Goal: find which of 12 crystals of space group P-6m2 has a formation energy of -0.71 eV/atom, within 0.09 eV/atom. Candidates are calculated one at a time with MACE-MPA-0+D3(BJ) in MACE.

Earlier calculations give the following volume per atom for the candidates:

| candidate | volume per atom (Å³) |
|---|---|
| GaSe | 24.582 |
| WMoSe4 | 20.480 |
| MgGa2SiO6 | 10.268 |
| Sc2CdSnO6 | 13.326 |
| TiSi3O8 | 18.815 |
| Hf2SO | 13.918 |
| Lu2ScAlO6 | 12.082 |
| MgAl2SiO6 | 9.698 |
| Al2TeSe | 27.276 |
| Al2GaInO6 | 11.028 |
| Ga2SeS | 23.525 |
| MgIn2SiO6 | 11.584 |

Among crystals of space group P-6m2, a larger volume per atom has mostly gone with a higher formation energy in earlier results, and the choice follows this.

Lu2ScAlO6 comes first and gives -3.68 eV/atom. Too low. We move to a larger volume per atom and take Al2TeSe (27.276 Å³), which gives -0.46 eV/atom. Linear estimate from the last two results: volume per atom about 26.096 Å³. Nearest remaining: GaSe, with 24.582 Å³, giving -0.60 eV/atom. A linear estimate from the last two results places the target near a volume per atom of 22.465 Å³. The closest remaining candidate is Ga2SeS, at 23.525 Å³, which gives -0.66 eV/atom. With the target, -0.71 eV/atom, met, this is the crystal sought. The search ends after four runs.